Runs with PBE in VASP are used to find the biaxial strain in the (001) plane at which the band gap of CdHg2Te3 (C2) equals 0.76 eV within 0.01 eV. Calculations are available only at the following settings: -1.2, 0, +1.2 and +2.4 %.

The search begins at 0 %, with a result of 0.70 eV. Since the result is too low and one run cannot tell the direction, a second run follows at +1.2 %. It gives 0.74 eV. Moving further in the same direction, to +2.4 %, gives 0.76 eV. Here the result meets the tolerance, and the search ends.